We look for a shear modulus of 26 GPa, within 1 GPa, among 10 crystals of space group Pm. Each candidate gets its own rVV10 calculation in the unnamed plane-wave code. We start from earlier calculations of the formation energy. The table gives it for every candidate.

```
candidate   formation energy (eV/atom)
Ge4SeS3                          −0.39
Al4Si4TeS3                       −0.57
ZrTiSe6                          −0.90
As3PTe6                           0.04
ZnSnS2                           −0.61
AsP3Te6                           0.13
Nb2S3O                           −1.46
Sn4TeSeS2                        −0.47
WMo3O12                          −2.13
ZrTiSe3S3                        −1.07
```

Earlier work on crystals of space group Pm links formation energy to shear modulus. A higher formation energy mostly comes with a lower shear modulus. The choice of candidates follows this. Al4Si4TeS3 is calculated first and gives 21 GPa. This is too low. The next candidate should have a lower formation energy. ZrTiSe3S3, at −1.07 eV/atom, gives 23 GPa. Below target. We move to a lower formation energy and calculate Nb2S3O, at −1.46 eV/atom. This gives 26 GPa. Its result meets the target of 26 GPa. This crystal is the answer.